At which biaxial strain in the (0001) plane does the band gap of HfZn2SnO6 (R3) reach 2.69 eV, within 0.01 eV? We answer this with PBEsol calculations in GPAW 26.7.0. Runs can be performed at -2, -1, 0, +1 and +2 %, but not at any intermediate setting.

At 0 %, the first result is 2.64 eV. The result falls short of the target, and with one point the direction is unclear. At -1 % we obtain 2.69 eV. That result meets the target of 2.69 eV within the tolerance, and we stop after two runs.